## Locating a prescribed maximum zone-centre phonon frequency without LO shift among crystals that contain vanadium

Among 16 crystals that contain vanadium, a crystal is sought whose maximum zone-centre phonon frequency without LO shift lies within 20.0 cm⁻¹ of 248.3 cm⁻¹. The maximum zone-centre phonon frequency without LO shift is obtained candidate by candidate from MACE-MPA-0 calculations in MACE. The mean atomic mass of each candidate is already known and is listed in the following table.

<table>
<tr><th>candidate</th><th>structure</th><th>mean atomic mass (u)</th></tr>
<tr><td>VGe2Sn</td><td>P-4m2</td><td>79</td></tr>
<tr><td>K2TaVO6</td><td>Fm-3m</td><td>41</td></tr>
<tr><td>TaVSiC</td><td>R3m</td><td>68</td></tr>
<tr><td>HfVMn2</td><td>Heusler</td><td>85</td></tr>
<tr><td>Zr4HfVN6</td><td>Pm</td><td>57</td></tr>
<tr><td>VAlO3</td><td>R32</td><td>25</td></tr>
<tr><td>Li4VCO6</td><td>C2</td><td>16</td></tr>
<tr><td>V3C2</td><td>Pnma</td><td>35</td></tr>
<tr><td>ZrVN2</td><td>P4/mmm</td><td>43</td></tr>
<tr><td>V8CN</td><td>P4/mmm</td><td>43</td></tr>
<tr><td>VCrMo2N4</td><td>P-3m1</td><td>44</td></tr>
<tr><td>V3Ge2Sn2C3</td><td>P3m1</td><td>57</td></tr>
<tr><td>Ta3Nb3V2N8</td><td>P3m1</td><td>65</td></tr>
<tr><td>VMn2BiO7</td><td>Cm</td><td>44</td></tr>
<tr><td>NbVO4</td><td>P-4m2</td><td>35</td></tr>
<tr><td>Nb3VC2</td><td>P3m1</td><td>59</td></tr>
</table>

Among crystals that contain vanadium, earlier results indicate that a higher mean atomic mass mostly goes with a lower maximum zone-centre phonon frequency without LO shift. The selection of candidates is guided accordingly.

1. The search started from VAlO3, for which the calculated maximum zone-centre phonon frequency without LO shift is 705.4 cm⁻¹.
2. The last result is too high, so a crystal with a higher mean atomic mass was taken next: Zr4HfVN6, with a mean atomic mass of 57 u. It gave 509.2 cm⁻¹.
3. Since the value exceeds the target, the next candidate was chosen with a higher mean atomic mass. This is VGe2Sn, at 79 u, and the result was 259.1 cm⁻¹.

This identifies the crystal sought, and no further candidates need to be examined.